# The mean nearest-neighbour distance of TiC (rock salt) as a function of the biaxial strain in the (111) plane

This part of the report searches for the biaxial strain in the (111) plane that gives TiC (rock salt) a mean nearest-neighbour distance of 2.167 Å, within 0.001 Å, based on calculations with GFN1-xTB in tblite. Only the settings 0, +1, +2 and +3 % were available for the runs.

At 0 %, the first calculation gives 2.140 Å. It is known that stretching a crystal usually moves its atoms apart. As the current value was too low, this pointed towards +1 %, and that run returned 2.149 Å. From a linear estimate based on the last two runs, the target should be reached at about +3.0 %. Running at the nearest available setting, +3 %, gives 2.167 Å. That is within the tolerance, so this run concluded the search.